### The minimum direct gap of Li2TaNbO6 (R3) as a function of biaxial strain in the (11-20) plane

Calculations with PBE in Quantum ESPRESSO serve to find the biaxial strain in the (11-20) plane that brings the minimum direct gap of Li2TaNbO6 (R3) to 3.478 eV, to within 0.005 eV. Calculations are available only at 0, +0.5, +1 and +1.5 %, so the answer must be chosen from these settings.

A first calculation at +0.5 % yields 3.537 eV. The value is too high so far, and the direction of change is not yet known, so +1 % is tried next. The result is 3.505 eV. A straight line through the two latest results gives about +1.42 % for the target. The nearest available setting, +1.5 %, yields 3.475 eV. This agrees with the target of 3.478 eV within the tolerance, so the search ends after three runs.